The goal is to find the biaxial strain in the (0001) plane that brings the strain normal to the plane of Sr2CaO3 (P-3m1) to -1.463 %, with a tolerance of 0.100 %. Each run is a PBE calculation in GPAW 26.7.0. In this exercise, calculations are limited to -2.4, -1.2, +1.2 and +2.4 %.

Starting at +1.2 %, we obtain -0.707 %. The current value is too high. We know that a crystal that is stretched in a plane usually gets thinner across it. That points to +2.4 % as the next setting, and it gives -1.421 %. The result is within the tolerance, and the search is finished after two runs.